Target formation energy: a search through crystals that contain tin

The question was which of 10 crystals that contain tin came to a formation energy of -0.2075 eV/atom, within 0.0500 eV/atom. Candidates were calculated one after the other with r2SCAN+rVV10 in VASP. Candidates, with their mean atomic mass already known:

```
candidate,structure,mean atomic mass (u)
MoSnSeS3,Pm,64.97
TaWSn2S8,Pmm2,71.56
CdSnBr2O2,P4mm,70.49
Sn2Sb2Te5,R3m,124.33
Sn2OF2,C2/m,58.28
Pt3Sn,Cu3Au type,175.99
MgGeSn4O6,Pmm2,55.65
GeSnSeS3,P3m1,61.08
TiSn2Se3S3,Cm,68.71
CdSnS2,P4mm,73.81
```

For crystals that contain tin, earlier results showed mean atomic mass and formation energy rising together: where the mean atomic mass was higher, the formation energy was mostly higher as well. The candidates were chosen accordingly.

The first crystal calculated was CdSnS2, with a result of -0.3877 eV/atom. Below target, so the search went to Sn2Sb2Te5, whose mean atomic mass of 124.33 u is higher. Result: -0.1825 eV/atom. The value fell within the tolerance, so the search ended with this crystal.